# Search for a given density among crystals that contain magnesium

Which of 11 crystals that contain magnesium has a density of 4.7 g/cm³, within a tolerance of 0.1 g/cm³? To answer this, the density is computed for each candidate in turn with LDA in SIESTA.

The table below gives the mean atomic mass, known in advance, for every candidate.

| candidate | structure | mean atomic mass (u) |
|---|---|---|
| Mg3As2 | Pn-3m | 44.6 |
| MgZnTe2 | P-4m2 | 86.2 |
| MgSn | rock salt | 71.5 |
| Mg7ZnTe2Se6 | Amm2 | 60.3 |
| Mg2GaNi3 | R-3m | 49.1 |
| MgBi | WC type | 116.6 |
| MgSiSb2 | R3m | 74.0 |
| MgPb5Se2S4 | Amm2 | 112.2 |
| MgPbTeSe | R3m | 109.5 |
| Cs2Mg5Sn3 | I4/mmm | 74.3 |
| Mg3SnO | Pm-3m | 41.5 |

The choice of candidates rests on earlier findings for crystals that contain magnesium, according to which their mean atomic masses and densities mostly increase together.

For Mg7ZnTe2Se6, the first candidate, the density is found to be 3.7 g/cm³.

Because this value is below the target, the next calculation concerns Cs2Mg5Sn3, whose mean atomic mass is higher, at 74.3 u. It returns 4.2 g/cm³.

A linear estimate based on the last two calculations gives a mean atomic mass of approximately 88.3 u. The search continues with MgZnTe2, whose mean atomic mass of 86.2 u is the nearest available, and obtains 4.7 g/cm³.

This crystal is therefore the one sought, and the search concludes.